The task was to identify, among 15 crystals that contain calcium, a crystal with a band gap of 4.31 eV ± 0.20 eV. I calculated candidates one by one using LDA in GPAW. All structures used here had first been relaxed with r2SCAN.

The table below lists the mean atomic mass of each candidate, which was already known.

| candidate | structure | mean atomic mass (u) |
|---|---|---|
| CaZn2P2 | P-3m1 | 46.56 |
| SrCaZr2O6 | P4/mmm | 40.61 |
| CaMgC4 | Cmmm | 18.74 |
| SrCaTiSnO6 | Pmmm | 39.03 |
| CaGeH2O4 | I-42d | 22.34 |
| CaCu2Sn2 | P4/nmm | 80.92 |
| CaNiO2 | P4/mmm | 32.69 |
| Ca2CoWO6 | Fm-3m | 41.89 |
| CaF2 | fluorite | 26.02 |
| SrCaLiPt | Cm | 82.43 |
| CaSnO3 | R-3 | 41.36 |
| Ca2ScTaO6 | P4/mmm | 40.21 |
| SrCa2As2 | P-3m1 | 63.52 |
| Ca2SF2 | P-3m1 | 30.04 |
| Cs4CaPb3Br12 | Im-3m | 107.61 |

Among crystals that contain calcium, earlier results indicate that a higher mean atomic mass usually comes with a smaller band gap. This tells me which candidate to try. Starting candidate: CaSnO3, result 3.01 eV. The result is below the target. Next came CaGeH2O4, with a lower mean atomic mass of 22.34 u, which gave 4.25 eV. This is the crystal the search was meant to find, and no further candidates need checking.